We look for a crystal with an elastic constant C33 of 286.45 GPa, allowing 8.00 GPa, among 10 crystals of space group P4/mmm. One candidate at a time is calculated with SevenNet-l3i5 in SevenNet. Previous calculations provide the formation energy of each candidate. They are listed in the table below.

| candidate | formation energy (eV/atom) |
|---|---|
| Mg4SiGe | -0.1894 |
| LaGa2BiO6 | -1.9705 |
| NaYGe2O6 | -2.0675 |
| TiPbSeO2 | -1.6019 |
| NaYSn2O6 | -1.9827 |
| ZrHfN2 | -1.7535 |
| Mn2GaNiN | -0.2933 |
| NaLaZr2O6 | -3.0860 |
| NaYPb2O6 | -1.4384 |
| ZnCdCu2O4 | -0.6838 |

For crystals of space group P4/mmm, previous results suggest a simple guide: where the formation energy is higher, the elastic constant C33 is mostly lower. The candidates are picked with this in mind.

First calculated is NaYPb2O6, and the result is 203.07 GPa.

Since the result lies below the target, we turn to a crystal with a lower formation energy. This is NaYGe2O6, at -2.0675 eV/atom, and it gives 290.14 GPa.

The search ends with this crystal, after two runs.